So, for SiO2 (rutile), we're looking for the pressure where the lattice parameter c comes out at 2.6776 Å, within 0.0010 Å. Each run is a PBE calculation in VASP 6.6.1. Before guessing, remember that the setting can only be 0, 3, 6, 9 and 12 GPa, because those are the runs we are able to do.

First we try 0 GPa, which gives 2.6935 Å. Here is the reasoning. The value is too high, and pressure usually shortens the lattice parameters. Following that, we pick 3 GPa and get 2.6883 Å. Drawing a straight line through these two points, the target falls at roughly 9.2 GPa. We go to 9 GPa, the closest setting we can use, and get 2.6778 Å. That is within the tolerance, so we stop.